Using UPET 0.3.1 with PET-OMat-S, we determine the pressure at which the volume per atom of ZrTa2NbSi4 (Pmmm) comes to 16.1 Å³, allowing a tolerance of 0.1 Å³. Runs are limited to 0, 3, 6 and 9 GPa, and no intermediate settings are available.

The first run, at 0 GPa, gives 16.4 Å³. Physically, pressure lowers the volume per atom. As the value so far is too high, the next run was made with 6 GPa, which yields 15.8 Å³. Drawing a straight line through the two most recent points gives about 3.0 GPa for the target. The closest setting we can use is 3 GPa, and it yields 16.1 Å³. This agrees with the target of 16.1 Å³ within the tolerance, and the search ends after three runs.